The aim was to find the biaxial strain in the (001) plane at which the mean nearest-neighbour distance of Ba2ZrHfO6 (Fm-3m) reached 2.262 Å, within 0.001 Å. This was determined by calculations with PET-OMat-S in UPET. No settings other than -1, -0.5, 0, +0.5 and +1 % could be used for the runs.

The first run, at 0 %, gave 2.278 Å. The current value was too high, and because stretching a crystal usually moves its atoms apart, the search turned to the side this implied. At -1 % the result was 2.262 Å. This value satisfied the tolerance set for the target, and the search finished after two runs in total.